# Setting the electron affinity of MgCd3Te4 (R3m): a search over thickness of a film with (11-20) faces

Calculations with PBEsol in VASP determine the thickness of a film with (11-20) faces at which MgCd3Te4 (R3m) has an electron affinity of 3.65 eV, to within 0.03 eV. Runs are available only at 4.6, 6.9, 9.2 and 11.5 Å.

At 9.2 Å the result is 3.77 eV.

The result exceeds the target, but one point does not fix the direction. Second run at 11.5 Å: 3.85 eV.

The value moved away from the target, so the next run is on the other side, at 4.6 Å. It gives 3.33 eV.

Between 4.6 Å and 9.2 Å lies the target. At 6.9 Å the value is 3.65 eV.

The target is 3.65 eV, and this result is within tolerance. The search ends after four runs.